### Value of the strain along [11-20] under uniaxial stress for a chosen uniaxial stress in In3Ni2 (P-3m1)

The uniaxial stress of In3Ni2 (P-3m1) should reach 0.90 GPa, within 0.20 GPa. The strain along [11-20] under uniaxial stress needed for this is found from r2SCAN+rVV10 calculations in the unnamed code. Calculations are available only at the following settings: -1.6, -0.8, +0.8 and +1.6 %.

The search begins at +1.6 %, with a result of 2.04 GPa. It is known that more stretching needs more tensile stress. As the value is too high, the search moves to -0.8 % and obtains -1.05 GPa. Drawing a straight line through the last two results puts the target near +0.71 %. At +0.8 %, the nearest setting, the value is 1.03 GPa. The result meets the target of 0.90 GPa within the tolerance, so no further run is needed. The search took three runs.

The following table gives every run in order of execution.

| strain (%) | uniaxial stress (GPa) |
|---|---|
| 1.6 | 2.04 |
| -0.8 | -1.05 |
| 0.8 | 1.03 |